At what pressure does the volume per atom of HfWTe4 (P3m1) come to 25.86 Å³, within 0.20 Å³? Calculations with rev-vdW-DF2 in VASP answer this. The computed data cover only the settings 0, 2, 4 and 6 GPa.

The first run, at 0 GPa, gives 27.61 Å³. It is known that pressure lowers the volume per atom. As the value obtained so far is too high, 4 GPa is chosen next and yields 25.24 Å³. As 0 GPa and 4 GPa bracket the target, the intermediate setting 2 GPa is chosen, with 26.22 Å³. The search finds no suitable setting. Results for 2 GPa and 4 GPa, which are neighbours, bracket 25.86 Å³ without either falling within the tolerance. Interpolating linearly between them gives about 2.7 GPa, while the closest actual setting is 2 GPa, at 26.22 Å³.